The question for this part of the work was which of 9 crystals of space group C2/c reaches a band gap of 3.63 eV, within 0.20 eV. We answered it with PBEsol calculations in GPAW, one candidate after another.

Previous calculations provide the formation energy for all candidates, which are summarised in the table that follows.

| candidate | formation energy (eV/atom) |
|---|---|
| In2Co | -0.03 |
| LuNbO4 | -3.22 |
| HfSiO4 | -2.92 |
| NaScSi2O6 | -2.93 |
| MnCrCdO4 | -1.60 |
| SiGe2 | 0.01 |
| K2Sb4S7 | -0.58 |
| Rb2KF3 | -2.67 |
| Y5Ru2 | -0.30 |

Earlier results for crystals of space group C2/c show that those with a higher formation energy mostly have a smaller band gap, and this was used to guide the choice of candidates.

For MnCrCdO4, the first candidate, the band gap turned out to be 0.58 eV.

As that fell short of the target, LuNbO4 followed, a crystal with a lower formation energy (-3.22 eV/atom), and it gave 3.51 eV.

With this result the sought crystal had been found, and no further candidates were examined.